Using VASP 6.6.1 with PBE, candidates among 14 crystals of four elements are calculated one by one until one has a maximum zone-centre phonon frequency without LO shift of 173.2 cm⁻¹, within 20.0 cm⁻¹.

Listed here: bulk modulus for every candidate, taken from earlier calculations.

| candidate | bulk modulus (GPa) |
|---|---|
| AlGa2As2P (Imm2) | 68 |
| ZnHgTeSe (Pmm2) | 43 |
| NaLaSn2O6 (P4/mmm) | 145 |
| Y2ScInN4 (Cm) | 160 |
| KAg2PS4 (I-42m) | 37 |
| SrTi2SnO6 (Fm-3m) | 172 |
| ZrHfNi2Sn2 (R3m) | 124 |
| Ba2LaSbO6 (R-3) | 119 |
| LaGa2BiO6 (R3) | 127 |
| Cd5Te2Se2S (R3m) | 41 |
| Ba2SnPbO6 (P4/mmm) | 108 |
| Sr2ZrPbO6 (P4/mmm) | 132 |
| CsRb3I2Br2 (I4/mmm) | 10 |
| Cs3KAg2Sb2 (Pm) | 14 |

Earlier results for crystals of four elements show that those with a higher bulk modulus mostly have a higher maximum zone-centre phonon frequency without LO shift. This guides the choice.

For NaLaSn2O6, taken first, the maximum zone-centre phonon frequency without LO shift is 732.7 cm⁻¹.

To bring the value down, Cs3KAg2Sb2 is chosen (bulk modulus 14 GPa, lower). Result: 177.3 cm⁻¹.

That matches. Search done after two runs.